For 10 films that contain titanium, the ionisation energy is calculated successively with PBEsol in VASP until one is found with a value of 7.2 eV, within 0.1 eV.

For each candidate the band gap is known from prior calculations, as set out below.

| candidate | crystal structure | film | band gap (eV) |
|---|---|---|---|
| HfTiO4(100) | C2/m | 18.1 Å | 3.389 |
| MgTiBi2O6(11-20) | R-3 | 8.5 Å | 1.647 |
| TiPtGe(110) | half-Heusler | 12.5 Å | 0.167 |
| TiPdSi2(010) | Pmc2_1 | 4.8 Å | 0.180 |
| TiWO5(100) | Pmn2_1 | 9.4 Å | 0.969 |
| TiMoN2O2(001) | C2/m | 6.3 Å | 1.343 |
| Ti2N2O(010) | Cc | 7.7 Å | 1.701 |
| MgTiO3(001) | C2/m | 12.7 Å | 2.912 |
| SrCaTi2O6(100) | I-42m | 5.4 Å | 3.238 |
| TiSi3C4(11-20) | P3m1 | 7.8 Å | 0.734 |

Among films that contain titanium, previous calculations indicate that a larger band gap generally accompanies a higher ionisation energy. The search is directed accordingly. The initial candidate, TiWO5(100), gives a value of 6.5 eV. The value lies below the target. The next candidate is therefore Ti2N2O(010), with a larger band gap of 1.701 eV, and its calculation yields 6.3 eV. Against the expectation from the rule of thumb, Ti2N2O(010) gives a value further from the target. The band gap is therefore not the sole factor, and the search proceeds. As the result is too low, MgTiO3(001) is chosen next, its band gap of 2.912 eV being larger. It produces 6.6 eV. Because this value is below the target, the next calculation concerns HfTiO4(100), whose band gap is larger, at 3.389 eV. It returns 7.1 eV. The result matches the target of 7.2 eV, so this crystal is the one sought, found after four runs.